The aim was to find which of 11 crystals of two elements has a maximum zone-centre phonon frequency without LO shift of 406.5 cm⁻¹, within 20.0 cm⁻¹. Candidates were calculated one after another using LDA in VASP 6.6.1.

Earlier calculations provide the bulk modulus for every candidate. These values are given in the following table.

| candidate | structure | bulk modulus (GPa) |
|---|---|---|
| GaN | wurtzite | 203 |
| AgMo3 | Pm-3n | 261 |
| WN | WC type | 424 |
| Li3Ga | Fm-3m | 32 |
| GaN | zinc blende | 202 |
| SiGe | zinc blende | 84 |
| Si3C | P-4m2 | 133 |
| InSb | zinc blende | 46 |
| AlN | rock salt | 277 |
| ZnSe | wurtzite | 71 |
| MoSe2 | P6_3/mmc | 54 |

The search is guided by a trend seen in earlier results for crystals of two elements. In these, a higher bulk modulus is mostly accompanied by a higher maximum zone-centre phonon frequency without LO shift.

For the first candidate, MoSe2, the maximum zone-centre phonon frequency without LO shift came out as 356.0 cm⁻¹. To raise the result, the next candidate needed a higher bulk modulus. SiGe, with 84 GPa, gave 410.8 cm⁻¹. It is therefore the crystal that was looked for. The search required two runs.